**Tuning the mean nearest-neighbour distance of HfSi (Pnma) through the thickness of a film with (100) faces**

The question is at which thickness of a film with (100) faces the mean nearest-neighbour distance of HfSi (Pnma) reaches 2.5787 Å, within 0.0008 Å. It is answered by PET-OMat-S calculations in UPET 0.3.1. Only the settings 6.8, 10.2, 13.7 and 17.1 Å can be used for the runs.

The search is started at 10.2 Å, where 2.5731 Å results.

Too low a value is found, but one run does not show the direction. A second run at 6.8 Å gives 2.5636 Å.

The search is turned around to 17.1 Å, on the other side. This gives 2.5787 Å.

The result lies close enough to the target, and no further runs are needed. In total, three runs were made.